Selecting a crystal with a prescribed shear modulus from crystals of space group R3m that contain selenium

The task is to identify which of 11 crystals of space group R3m that contain selenium reaches a shear modulus of 27.8 GPa within 0.6 GPa. Calculations with PET-MAD-S 1.6+D3(BJ) in UPET treat one candidate at a time. The following table reports the formation energy of each candidate from earlier calculations.

| candidate | formation energy (eV/atom) |
|---|---|
| Bi3SbSe6 | −0.41 |
| ZnHgTeSe | −0.40 |
| MgZn6Se7 | −0.94 |
| Hg7Se3S4 | −0.25 |
| Cd7Se3S4 | −0.80 |
| Hg4Te3Se | −0.19 |
| Mo2TeSe2S | −0.69 |
| InSbTeSe2 | −0.45 |
| MgHgTeSe | −0.74 |
| Bi3SbTe3Se3 | −0.34 |
| Zn3Be2SeS4 | −1.05 |

Among crystals of space group R3m that contain selenium, a higher formation energy mostly goes with a smaller value of shear modulus, according to earlier results. The search makes use of this.

For Hg4Te3Se, the first candidate, the calculation gives 10.1 GPa.

Too low a value calls for a lower formation energy, so MgHgTeSe (−0.74 eV/atom) follows. It gives 14.3 GPa.

To raise the value, the next candidate is Zn3Be2SeS4, with a lower formation energy of −1.05 eV/atom. Its result is 41.1 GPa.

From a linear estimate, the target corresponds to a formation energy of about −0.90 eV/atom. The search continues with MgZn6Se7, whose formation energy of −0.94 eV/atom is nearest, and obtains 27.5 GPa.

This crystal fulfils the condition, which concludes the search.